The aim is to find the pressure that gives TiFe (CsCl type) a volume per atom of 12.37 Å³, within 0.03 Å³. This is worked out with a series of calculations using MACE-MPA-0 in MACE. Results can be obtained for 0, 2, 4 and 8 GPa and nothing in between.

A first calculation at 0 GPa yields 12.91 Å³. Physics gives a clear hint here, since pressure lowers the volume per atom. As the value so far is too high, the next step is 2 GPa, which yields 12.76 Å³. A linear estimate from the last two runs points to about 7.2 GPa. The nearest setting we can use is 8 GPa, and it gives 12.37 Å³. That is within the tolerance, so the search ends here after three runs.